Pressure at which AlH3 (R-3c) attains the wanted maximum zone-centre phonon frequency without LO shift

Sought is the pressure at which AlH3 (R-3c) has a maximum zone-centre phonon frequency without LO shift of 1999.1 cm⁻¹, within 1.0 cm⁻¹. Calculations with PBE in GPAW are used. The settings available for runs are limited to 0, 1.5, 3 and 4.5 GPa.

The first run, at 0 GPa, gives 1984.3 cm⁻¹. A result below the target was obtained at the very first setting, which lay at one end of the range. Only one direction was therefore left open, and 3 GPa was run next, giving 1998.5 cm⁻¹. This is within the tolerance, and the search ends.